For AuPdPt2 (Pmm2), the share of Pt replaced by Ni giving a net spin moment per atom of 0.382 μB (within 0.010 μB) is determined by a series of revPBE runs in SIESTA. All calculations were performed on structures relaxed with PBE. Calculations are available for 25, 50, 75 and 100 % only.

At 50 %, the first run yields 0.294 μB. The value is too low. Since one run does not show which way to go, a second run is made at 25 %, giving 0.195 μB.

Linear estimation from the last two results gives about 72 %. At 75 %, the nearest setting available, 0.324 μB is obtained. The target is estimated at about 97 % by a straight line through the last two points. A run at 100 %, the nearest available setting, gives 0.386 μB. The target of 0.382 μB is met within the tolerance, and the search is stopped.